At which strain along [0001] under uniaxial stress does the maximum zone-centre phonon frequency without LO shift of HfN (NiAs type) reach 646.40 cm⁻¹, within 3.00 cm⁻¹? Calculations with PBEsol in VASP 6.6.1 answer this. Each candidate setting must come from this list: 0, +1.2, +2.4 and +3.6 %.

The first run, at +3.6 %, gives 608.17 cm⁻¹.

The search starts at an extreme setting, and the value there is too low. That leaves only one direction to go. Setting +1.2 % comes next and yields 646.01 cm⁻¹. This result lies close enough to the target of 646.40 cm⁻¹, and the search ends after two runs.